Candidates: 13 films with (11-20) faces. Target surface energy 1.3 J/m² ± 0.1 J/m². One calculation per candidate, MACE-MPA-0, MACE.

Candidates with their mean nearest-neighbour distance, as calculated before:

<table>
<tr><th>candidate</th><th>crystal structure</th><th>film</th><th>mean nearest-neighbour distance (Å)</th></tr>
<tr><td>Al4AsP3(11-20)</td><td>R3m</td><td>3.9 Å</td><td>2.3254</td></tr>
<tr><td>In3SbAs2(11-20)</td><td>P3m1</td><td>4.4 Å</td><td>2.6607</td></tr>
<tr><td>InAs(11-20)</td><td>wurtzite</td><td>12.9 Å</td><td>2.6557</td></tr>
<tr><td>AlGaO3(11-20)</td><td>R3c</td><td>4.9 Å</td><td>1.8399</td></tr>
<tr><td>In2SbP(11-20)</td><td>R-3m</td><td>7.9 Å</td><td>2.7585</td></tr>
<tr><td>InAlN2(11-20)</td><td>P3m1</td><td>8.3 Å</td><td>1.9303</td></tr>
<tr><td>LiPt(11-20)</td><td>WC type</td><td>5.5 Å</td><td>2.6300</td></tr>
<tr><td>CoPtO2(11-20)</td><td>R-3m</td><td>7.1 Å</td><td>1.9449</td></tr>
<tr><td>Hf4BiAsP2(11-20)</td><td>P-6m2</td><td>9.3 Å</td><td>2.5851</td></tr>
<tr><td>Al3SbAsP(11-20)</td><td>P3m1</td><td>4.1 Å</td><td>2.4091</td></tr>
<tr><td>AlGaAsN(11-20)</td><td>P3m1</td><td>5.4 Å</td><td>2.0173</td></tr>
<tr><td>Si2GeC(11-20)</td><td>R3m</td><td>5.1 Å</td><td>2.0109</td></tr>
<tr><td>MgCdSe2(11-20)</td><td>R-3m</td><td>3.9 Å</td><td>2.5785</td></tr>
</table>

Guide for the search: in earlier results for films with (11-20) faces, surface energy mostly falls as mean nearest-neighbour distance rises, a larger mean nearest-neighbour distance going with a lower surface energy.

First candidate: AlGaAsN(11-20). Surface energy: 0.4 J/m².

To bring the result up, AlGaO3(11-20) is calculated next, with a smaller mean nearest-neighbour distance of 1.8399 Å. It gives 1.5 J/m².

From the last two results, linearly, target at mean nearest-neighbour distance ≈ 1.8722 Å. InAlN2(11-20) comes closest with 1.9303 Å and gives 1.3 J/m².

Result for InAlN2(11-20): 1.3 J/m². Within tolerance. Search ends.